## Hunting for a particular density among crystals of four elements

Which of 11 crystals of four elements has a density of 4.13 g/cm³, to within 0.20 g/cm³? To find out, the density is calculated for one candidate at a time with PBEsol in VASP. What we do know beforehand is the mean atomic mass of every candidate, as follows.

```
candidate   structure  mean atomic mass (u)
YAl3B2N6         P3m1                    23
Zr4HfWN6           Pm                    68
CsSnI2Cl       P4/mmm                   108
CdFe4P4S       I4/mmm                    49
YGeSbTe4        I-4m2                   113
Ba2ZrRuO6       Fm-3m                    56
YAl6GaN8           Pm                    27
MgZn2CdO4        Amm2                    41
NaYCu5Ir5        Cmm2                   116
Sr2CaSbN       P4/mmm                    70
Y3Sc2In3N8         Cm                    51
```

For crystals of four elements, past results indicate that the mean atomic mass and the density tend to rise together. A higher mean atomic mass therefore points to a higher density, which informs the next choice.

For NaYCu5Ir5, the first crystal calculated, the density is 12.43 g/cm³.

The last result is too high. Going to a lower mean atomic mass means YAl3B2N6, with 23 u, and its result is 3.66 g/cm³.

A straight line through the last two points suggests a mean atomic mass near 28 u. Of those left, YAl6GaN8 (27 u) comes closest, and yields 3.94 g/cm³.

That settles it: this is the crystal that meets the target of 4.13 g/cm³.